Searching crystals that contain gallium for a chosen Young's modulus

Among 13 crystals that contain gallium, we look for one whose Young's modulus is 106 GPa, give or take 7 GPa, using r2SCAN in the unnamed plane-wave code to calculate one candidate after another.

Each candidate's volume per atom has been calculated before. The values are as follows.

| candidate | structure | volume per atom (Å³) |
|---|---|---|
| Ga2SbAs | Pmc2_1 | 25.677 |
| AlGaPN | P3m1 | 15.498 |
| Al2Ga2SbAs2P | P2 | 23.675 |
| AlGaInP3 | Imm2 | 22.074 |
| GaInP2 | R3m | 22.990 |
| GaAlAs2 | P-4m2 | 22.826 |
| Al2GaAsP2 | Imm2 | 21.228 |
| AlGa3In2Sb6 | P3m1 | 31.080 |
| AlGa5N6 | R3 | 11.209 |
| Ga2InSbAs2 | P3m1 | 26.738 |
| GaPd | CsCl type | 14.575 |
| MgGa2O4 | Imma | 10.093 |
| Al2Ga2As3P | Fmm2 | 22.192 |

Earlier results for crystals that contain gallium show that those with a larger volume per atom mostly have a lower Young's modulus. This guides the choice of the next candidate. For AlGa3In2Sb6, the first candidate, the result is 71 GPa. That is too low, so the next candidate should have a smaller volume per atom: Ga2InSbAs2, at 26.738 Å³. It gives 86 GPa. A straight-line estimate from the last two runs calls for a volume per atom of around 20.949 Å³. Next comes Al2GaAsP2, the nearest remaining candidate at 21.228 Å³, which gives 127 GPa. If the last two results are joined by a straight line, the target falls at a volume per atom of roughly 24.050 Å³. Of the remaining crystals, Al2Ga2SbAs2P (23.675 Å³) is nearest, and it yields 109 GPa. That is close enough to the target to end the search, after four runs, with this crystal.